### Finding the strain along [010] under uniaxial stress that gives WSiGe (Cm) the right volume per atom

Calculations with PBEsol in GPAW are used to track down the strain along [010] under uniaxial stress at which the volume per atom of WSiGe (Cm) comes to 13.943 Å³, allowing a margin of 0.020 Å³. Runs are available at -4.5, -3, -1.5 and 0 % and at no other settings.

The first run, at 0 %, gives 14.171 Å³.

It is known that stretching a crystal usually gives it more volume. Since the value found so far is too high, the search shifts accordingly to -1.5 %, where the result is 14.056 Å³.

Fitting a straight line to the last two points puts the target near -3.0 %. At -3 %, the nearest setting available, the result is 13.948 Å³.

That falls inside the tolerance, which brings the search to a close.